Calculations with PBE in GPAW 26.7.0 are made one candidate at a time to find which of 9 films with (11-20) faces that contain carbon has an ionisation energy of 4.658 eV, within 0.070 eV.

For each candidate, the band gap from previous calculations is given in the table below.

```
candidate       crystal structure   film  band gap (eV)
Si5C(11-20)                  P3m1  3.6 Å          0.638
Al2CS(11-20)                 P3m1  6.9 Å          1.514
HfSiC2(11-20)                 R3m  6.6 Å          0.793
TiSiC2(11-20)                 R3m  8.0 Å          0.668
Ga2CS(11-20)                  R3m  3.5 Å          1.537
Si2GeC(11-20)                P3m1  7.1 Å          0.362
KCaCO3F(11-20)              P-6m2  7.7 Å          3.797
Cs2PtC2(11-20)              P-3m1  5.8 Å          0.511
ZrCdSeC(11-20)               P3m1  8.0 Å          0.864
```

Earlier results for films with (11-20) faces that contain carbon show that a larger band gap mostly comes with a higher ionisation energy. This trend guides the choice of candidates.

First, KCaCO3F(11-20) is calculated. Its ionisation energy is 5.662 eV. Too high. Moving to a smaller band gap, the next candidate is Ga2CS(11-20) (1.537 eV), with a result of 5.442 eV. The value lies above the target, so ZrCdSeC(11-20), whose band gap is smaller at 0.864 eV, is calculated next. It gives 4.613 eV. This crystal therefore meets the criterion, and the search stops after three runs.